The question here is which biaxial strain in the (0001) plane brings the in-plane stress of NaLiS2 (P6_3/mmc) to -2.42 GPa, within 0.20 GPa. I ran WC in SIESTA 5.4.2 to find it. The available runs cover -3, -1.5, +1.5 and +3 % and nothing in between.

At +1.5 % the result is 1.02 GPa.

At this point the value was too high, and it is known that more stretching needs more tensile stress. Following that, I tried -3 %, which gave -2.48 GPa.

This lies close enough to the target of -2.42 GPa, and I stopped after two runs.